## Finding the strain along [010] under uniaxial stress that gives GaIn3Se4 (Cm) its desired mean nearest-neighbour distance

The aim here is to find the strain along [010] under uniaxial stress at which GaIn3Se4 (Cm) attains a mean nearest-neighbour distance of 2.576 Å, to within 0.001 Å. The answer comes from calculations with r2SCAN+D3(BJ)-ATM, run in the unnamed code. Within this study, a crystal can be computed at 0, +1.2, +2.4 and +3.6 % only.

Starting at 0 % gives a value of 2.571 Å.

It is well established that stretching a crystal usually moves its atoms apart. As the current result was too low, the setting +2.4 % was the sensible next choice, and it returned 2.577 Å.

This meets the target within the tolerance, and two runs were needed in all.